Choice of the biaxial strain in the (110) plane for a wanted volume per atom in Ca2Ni2O5 (P4/mmm)

For Ca2Ni2O5 (P4/mmm), a volume per atom of 11.31 Å³ is wanted, within 0.03 Å³. The biaxial strain in the (110) plane that gives it is found from r2SCAN calculations in VASP. Available settings: 0, +1.2, +2.4 and +3.6 %. No other settings can be run.

The first run is made at 0 %. It gives 11.10 Å³. +2.4 % is chosen next. The reason is that the current value is too low and stretching a crystal usually gives it more volume. The run at +2.4 % gives 11.48 Å³. A straight line through the last two results points to about +1.3 %. The closest available setting, +1.2 %, gives 11.29 Å³. This lies within the tolerance of the target. The search is finished after three runs.